Among 12 crystals that contain tin, which one has a formation energy of −2.62 eV/atom (within 0.10 eV/atom)? We compute candidates singly with PBE in VASP 6.6.1. For each candidate, the table gives the mean nearest-neighbour distance known from earlier calculations.

| candidate | structure | mean nearest-neighbour distance (Å) |
|---|---|---|
| Ag2PdSn | Pm | 2.886 |
| GeSn4Te4S | R3m | 2.983 |
| LiTlSnSb2 | P-4m2 | 2.999 |
| HfSi2SnO8 | P2_1 | 1.687 |
| TiSnO3 | cubic perovskite | 2.137 |
| Ni3Au3Sn2 | Pmm2 | 2.689 |
| Hf4SiGeSn2O16 | P-4m2 | 1.876 |
| AuSn2BiO6 | Pmm2 | 2.098 |
| SrTiSnPbS6 | F-43m | 2.621 |
| Sn3PbSeS3 | P4/mmm | 2.972 |
| CaTiSnPbO6 | I-4 | 2.104 |
| Sn2Pb2Te2SeS | Pm | 3.023 |

We let earlier results guide the choice: for crystals that contain tin, the formation energy is mostly higher where the mean nearest-neighbour distance is larger.

First we compute CaTiSnPbO6 and find a formation energy of −2.25 eV/atom. Since the value is too high, we choose Hf4SiGeSn2O16, with a smaller mean nearest-neighbour distance of 1.876 Å, and obtain −2.61 eV/atom. The result satisfies the target −2.62 eV/atom, so the search ends here. It takes two runs.